# Searching zirconium vacancies in crystals that contain carbon for a chosen defect formation energy

Which of 13 zirconium vacancies in crystals that contain carbon has a defect formation energy of 4.838 eV, to within 0.200 eV? We calculate the defect formation energy for one candidate at a time, using r2SCAN in the unnamed code. From earlier calculations we already know the maximum shift of a host atom of each candidate:

```
candidate,crystal structure,defect,max. shift of a host atom (Å)
Zr2CN,P4/mmm,"Zr vacancy (next to 2 C and 4 N), cell of 31 atoms",0.13
ZrTa5C6,P-3m1,"Zr vacancy, cell of 47 atoms",0.07
ZrTa2C3,P-3m1,"Zr vacancy, cell of 23 atoms",0.09
Zr3Ta2C5,R-3m,"Zr vacancy (site 2 of 2), cell of 29 atoms",0.08
Zr5Sn2C3,R-3m,"Zr vacancy (site 3 of 3), cell of 29 atoms",0.17
Zr2Ta5C7,C2/m,"Zr vacancy, cell of 27 atoms",0.15
ZrHf2C3,P-3m1,"Zr vacancy, cell of 23 atoms",0.10
ZrTaC2,R-3m,"Zr vacancy, cell of 27 atoms",0.09
Zr4CN3,C2/m,"Zr vacancy (next to 2 C and 4 N), cell of 31 atoms",0.14
Zr3C2,R-3c,"Zr vacancy, cell of 29 atoms",0.23
ZrHfC2,R-3m,"Zr vacancy, cell of 27 atoms",0.12
Zr3HfC4,Pm-3m,"Zr vacancy, cell of 31 atoms",0.11
ZrTi2C3,P-3m1,"Zr vacancy, cell of 23 atoms",0.08
```

For zirconium vacancies in crystals that contain carbon, earlier results suggest that the defect formation energy is mostly lower where the maximum shift of a host atom is larger. This is our guide in choosing the next candidate.

The search starts with the Zr vacancy in Zr2Ta5C7, for which we obtain 5.269 eV.

We are above the target, so we go to the Zr vacancy in Zr5Sn2C3, whose maximum shift of a host atom is larger at 0.17 Å. This gives 4.973 eV.

This lies within the tolerance, so we have found our crystal after two runs.